We look for a crystal among 9 films that contain selenium whose ionisation energy is 6.05 eV, to within 0.04 eV. Each candidate is calculated in turn with MS2, using VASP. Before these calculations, all structures were relaxed with PBE. Previous calculations have established the band gap of each candidate. These values are collected here.

```
candidate        crystal structure                     film  band gap (eV)
Ge3TeSeS(010)                   Cm                   10.0 Å          0.752
Cd3Se2S(110)                     –   13 Å, S at the surface          1.374
BiSeCl(010)                   Pnma                    8.3 Å          2.284
Cd5Se2S3(11-20)                R3m                    4.3 Å          2.272
Cd2TeSe(11-20)                P3m1                    9.1 Å          1.724
CdSe(110)                        –  13 Å, Se at the surface          1.392
Cd3TeSe2(110)                    –  13 Å, Te at the surface          1.101
Mg3Se2S(11-20)                P3m1                    8.3 Å          3.397
GeSnTeSe(11-20)                R3m                    6.3 Å          0.526
```

Among films that contain selenium, a larger band gap has mostly gone together with a higher ionisation energy in earlier results. The search uses this as a guide.

We start with CdSe(110), which gives 5.90 eV. That is below the target, so we choose Cd2TeSe(11-20), whose band gap of 1.724 eV is larger. It gives 5.75 eV. The step to Cd2TeSe(11-20) increased the distance to the target. Clearly the band gap does not account for everything, so we continue. To bring the value up, we go to a larger band gap. The candidate Cd5Se2S3(11-20), at 2.272 eV, gives 6.06 eV. This is the crystal that was looked for, so the search ends here.